To find the crystal among 9 crystals that contain gallium whose band gap is 1.6 eV, within 0.2 eV, the candidates were calculated one by one with GPAW 26.7.0 at the HSE06@PBE level. All calculations were done on structures that had previously been relaxed with PBEsol. Since the mean atomic mass is already available for every candidate, it is given in the following table.

```
candidate	mean atomic mass (u)
Al2GaInN4 (Aem2)	37
Al2GaF9 (P-3m1)	25
Al2Ga3InN6 (P31m)	38
Al3Ga3InAs7 (Cm)	66
Ga2In4As3P3 (Cm)	76
Al3Ga3InP7 (Cm)	44
Al3Ga3InN7 (Cm)	36
Ga2CdSe4 (P1)	81
Y3GaO6 (R3)	43
```

The choice of candidates was guided by earlier results for crystals that contain gallium, which show that those with a higher mean atomic mass mostly have a smaller band gap.

1. The search begins with Ga2In4As3P3, for which the calculation gives 0.9 eV.
2. Because the last result is too low, Al3Ga3InP7 was taken next, as its mean atomic mass of 44 u is lower, and the calculation gives 2.2 eV.
3. This is too high, so the next candidate should have a higher mean atomic mass: Al3Ga3InAs7, with a mean atomic mass of 66 u, which gives 1.6 eV.

This is close enough to the target of 1.6 eV, so this crystal is the one that was sought, found after three runs.